The task is to find the thickness of a film with (001) faces at which Hf2Cu (I4/mmm) has a density of states near the Fermi level of 1.690 states/eV per atom, give or take 0.060 states/eV per atom. We use PBE in SIESTA and try one setting after another. Only 5.6, 11.2, 16.8 and 22.3 Å are available as settings for the runs, and any answer must be chosen from among them.

To get started, we calculate at 22.3 Å and obtain 1.103 states/eV per atom. Since the first run sat at the edge of the available settings and its value was too low, all remaining candidates lie on one side. Of these, 11.2 Å comes next, and it gives 1.721 states/eV per atom. This is close enough to 1.690 states/eV per atom to count as a match, so no further runs are needed. In total we made two runs.